Si5GeN8 (Pm): adjusting the biaxial strain in the (001) plane to match a given in-plane stress

In this exercise we ask at which biaxial strain in the (001) plane the in-plane stress of Si5GeN8 (Pm) reaches −5.1 GPa, within 0.5 GPa. We answer it with GFN1-xTB calculations in tblite 0.8.0. The available settings are limited to -1.5, -0.75, +0.75 and +1.5 %.

As a starting point we take +1.5 %, which gives 4.7 GPa.

So far the result is too high. Here it helps that more stretching needs more tensile stress. Following that, we move to −0.75 %, which gives −2.4 GPa.

The last two runs define a straight line that meets the target at around −1.61 %. At −1.5 %, the closest setting, we get −5.0 GPa.

This is within the tolerance, so the search ends here.